You vary the thickness of a film with (110) faces for NaNO2 (Imm2) until its minimum direct gap comes to 2.804 eV within 0.020 eV. The calculations run in VASP with r2SCAN. For this task, you pick your runs from 6.1, 9.1, 12.1 and 15.2 Å and from nothing else.

Run one uses 6.1 Å and returns 3.116 eV. The first value is too high, and the setting behind it already lies at the edge of the range. The remaining candidates all lie on one side, and 12.1 Å comes next. It yields 2.858 eV.

That step helps but falls short, so you go on to 15.2 Å, which yields 2.816 eV. With this result the search is complete.

For reference, the table below repeats each run from this section in the order in which it was performed.

| thickness (Å) | minimum direct gap (eV) |
|---|---|
| 6.1 | 3.116 |
| 12.1 | 2.858 |
| 15.2 | 2.816 |